The target is an effective hole mass of 1.5 mₑ, with a tolerance of 0.1 mₑ. There are 13 crystals that contain indium to choose from. Each effective hole mass comes from a PBEsol calculation in FLEUR MaX-R8.1. The structures used here come from an earlier relaxation with PBE.

For reference, the table gives the band gap of all candidates. The numbers are from earlier calculations.

| candidate | structure | band gap (eV) |
|---|---|---|
| Li2GaInO4 | P-3m1 | 1.96 |
| ScInN2 | R3m | 1.16 |
| Sc7InN8 | P2/m | 0.35 |
| Sc4In3N7 | C2/m | 1.37 |
| ScAl2InN4 | P3m1 | 1.57 |
| AlInCdO4 | R3m | 0.86 |
| Sc2Ga2InN5 | R-3m | 0.91 |
| Al3InAs4 | P-43m | 1.07 |
| LiInTe2 | I4/mcm | 0.41 |
| KInTe2 | I4/mcm | 0.96 |
| Sc6AlInN8 | Pmmm | 0.46 |
| AlInO3 | P6_3/mmc | 2.04 |
| Al3InSb2As2 | Cmm2 | 0.38 |

The choice of candidate relies on earlier results for crystals that contain indium. In those results, the effective hole mass is mostly larger where the band gap is larger.

The search starts with Sc6AlInN8. The result is 0.4 mₑ.

The result is below the target. The next candidate should have a larger band gap. That is ScInN2, at 1.16 eV, which gives 0.9 mₑ.

This is too low. So a crystal with a larger band gap is next: ScAl2InN4, with 1.57 eV. It gives 0.8 mₑ.

ScAl2InN4 did not follow the tendency. Its result is further from the target. The band gap is not the whole story, and the search goes on. Since the value is too low, a candidate with a larger band gap is chosen. AlInO3 (2.04 eV) gives 1.5 mₑ.

This crystal meets the target. No further candidates were checked.